At what pressure does the minimum direct gap of Na2AsPH8O10 (Pm) reach 6.636 eV, to within 0.030 eV? This is answered with a series of HSE06@PBE calculations in GPAW 26.7.0. Before these calculations, all structures had been relaxed with r2SCAN. Only the settings 0, 3, 6 and 9 GPa are available for runs in this workflow.

The first run, at 0 GPa, gives 6.402 eV. With the first run at the limit of the range giving too low a value, the remaining settings all lie on one side of it. Of these, 3 GPa is taken next. The result is 6.646 eV. With this value inside the tolerance, the workflow finishes. Interpolated between runs, the exact value of 6.636 eV corresponds to about 2.88 GPa.